Calculations with rev-vdW-DF2 in CP2K 2026.2 are used to find the biaxial strain in the (111) plane for which Li2AuSn (F-43m) attains a volume per atom of 17.289 Å³, to within 0.070 Å³. The settings considered here are restricted to -2.4, -1.2, 0, +1.2 and +2.4 %.

An initial run is made at 0 % and results in 17.567 Å³. It is known that stretching a crystal usually gives it more volume. With the current value too high, the calculation was therefore repeated at -1.2 %, which yielded 17.251 Å³. The target is thus reached within the tolerance, and the search was completed after two runs. Exactly 17.289 Å³ is estimated, by interpolation between the runs, to lie at about -1.06 %.